# Finding the pressure that gives ZrH (P4_2/mmc) the right maximum zone-centre phonon frequency without LO shift

To settle which pressure yields a maximum zone-centre phonon frequency without LO shift of 1387 cm⁻¹ for ZrH (P4_2/mmc), within 8 cm⁻¹, a series of PBE calculations was run in Quantum ESPRESSO. Runs are available at 0, 3, 6 and 12 GPa and at no other settings.

The search begins at 0 GPa, where the result is 1301 cm⁻¹. The search began at the edge of the range, where the result turned out too low. That narrowed the options to settings on one side only, and the following run, with 6 GPa, gives 1382 cm⁻¹. The result sits close enough to the target to count as a hit, and the search finishes after two runs.